# Search over the strain along [010] under uniaxial stress for a specified mean nearest-neighbour distance in Al4Ni3 (C2/m)

The aim here is to find the strain along [010] under uniaxial stress at which Al4Ni3 (C2/m) has a mean nearest-neighbour distance of 2.3853 Å, within 0.0004 Å, using PBEsol calculations in the unnamed code. Only the settings -2, -1, 0, +1 and +2 % are available for runs in this workflow.

A first calculation at 0 % returns 2.3926 Å.

Because stretching a crystal usually moves its atoms apart and the current value is too high, the workflow selects -1 % as the next setting. It returns 2.3893 Å.

A straight line through the last two runs reaches the target at about -2.2 %. The nearest available setting is -2 %, which gives 2.3853 Å.

The result is close enough to 2.3853 Å, and the search stops here after three runs.